**Finding the biaxial strain in the (0001) plane that gives ZrNCl (R-3m) a wanted mean nearest-neighbour distance**

For ZrNCl (R-3m), we look for the biaxial strain in the (0001) plane that brings the mean nearest-neighbour distance to 2.24 Å, within 0.01 Å. Each setting is calculated with LDA, using Quantum ESPRESSO. Possible runs are restricted to the settings -4.5, -3, -1.5 and 0 %.

We start at 0 % and obtain 2.31 Å.

The value so far is too high. Since stretching a crystal usually moves its atoms apart, the next setting should lie on the side that corrects this, so the next run uses −1.5 %. It gives 2.29 Å.

A straight line through the last two runs reaches the target at about −5.2 %. The nearest available setting is −4.5 %, which gives 2.25 Å.

That is close enough to the target 2.24 Å, and the search ends after three runs.

The table below lists all runs described above, in the order in which they were made.

```
strain (%)  mean nearest-neighbour distance (Å)
0                                          2.31
−1.5                                       2.29
−4.5                                       2.25
```